# Defect formation energy among point defects in crystals that contain nitrogen

We seek, among 16 point defects in crystals that contain nitrogen, a crystal whose defect formation energy is −2.2 eV to within 0.3 eV. Each candidate is calculated in turn using SevenNet-l3i5 in SevenNet 0.13.0.

Values of outward shift of the neighbours for the candidates, known from earlier calculations, are given in the table.

| candidate | crystal structure | defect | mean outward shift of neighbours (Å) |
|---|---|---|---|
| Zr3Si3N8 | R3 | N vacancy (next to 1 Si), cell of 27 atoms | −0.101 |
| AlGaPN | P3m1 | Ga-on-N antisite, cell of 36 atoms | 0.278 |
| HfTi2N3 | I4/mmm | N vacancy (next to 1 Hf and 5 Ti), cell of 29 atoms | 0.031 |
| W2Mo3N5 | P-6m2 | N vacancy (next to 6 Mo), cell of 39 atoms | −0.058 |
| HfTiN2 | P4/mmm | Ti vacancy, +2% biaxial strain in the (001) plane, cell of 31 atoms | 0.116 |
| InAlN2 | R-3m | In vacancy, cell of 27 atoms | 0.130 |
| Si5GeN8 | I-4 | N vacancy (next to 1 Ge and 2 Si), cell of 27 atoms | −0.122 |
| Cu4HN | P-42m | H vacancy, +1.2% biaxial strain in the (001) plane, cell of 23 atoms | −0.117 |
| Sc6AlInN8 | Pmmm | N vacancy (next to 2 Al and 4 Sc), cell of 31 atoms | 0.138 |
| YSc4InN6 | Cmmm | N vacancy (site 2 of 4), cell of 23 atoms | 0.019 |
| Sc4AlIn2N7 | R3m | N vacancy (site 4 of 7), cell of 41 atoms | 0.144 |
| HfTi3CN3 | R3m | Ti-on-Hf antisite, cell of 32 atoms | −0.029 |
| AlIn5N6 | P3m1 | Al-on-In antisite (site 5 of 5), cell of 36 atoms | −0.223 |
| Al2InN3 | Cmc2_1 | Al-on-In antisite, cell of 48 atoms | −0.211 |
| GaInAsN | P3m1 | Ga vacancy (site 1 of 3), cell of 35 atoms | 0.369 |
| AlIn2N3 | P3m1 | In vacancy (site 3 of 4), cell of 35 atoms | 0.149 |

In earlier results for point defects in crystals that contain nitrogen, crystals with a larger outward shift of the neighbours mostly have a higher defect formation energy. This rule, which applies to point defects in crystals that contain nitrogen, directs the search.

The first candidate is the In vacancy in AlIn2N3. Its defect formation energy comes out as 6.2 eV. The value exceeds the target, so the choice moves to a smaller outward shift of the neighbours. The Al-on-In antisite in Al2InN3 (−0.211 Å) gives −2.6 eV. The result is below target, so a larger outward shift of the neighbours is called for. The N vacancy in Si5GeN8 has −0.122 Å and comes out at 3.5 eV. Result: no crystal found. The target was −2.2 eV, and by the guiding rule the outward shift of the neighbours of a suitable crystal should lie between −0.211 Å and −0.122 Å. None of the candidates not yet tried has outward shift of the neighbours in this interval. The nearest value obtained was −2.6 eV, for the Al-on-In antisite in Al2InN3.